Runs with PET-OMAD-S in UPET are used to find the pressure at which WMoO6 (Cmm2) reaches a lattice parameter c of 3.838 Å. A deviation of up to 0.004 Å is accepted. Calculations are available only at 0, 3, 6 and 9 GPa.

Run 1 is at 0 GPa and gives 3.893 Å. A result that is too high calls for a change of setting. The change is chosen because pressure usually shortens the lattice parameters. 3 GPa is taken next. It yields 3.862 Å. The last two runs define a straight line. It meets the target at about 5.3 GPa. The next run is at 6 GPa, the nearest available setting, and gives 3.838 Å. This value is close enough to the target. The search is complete.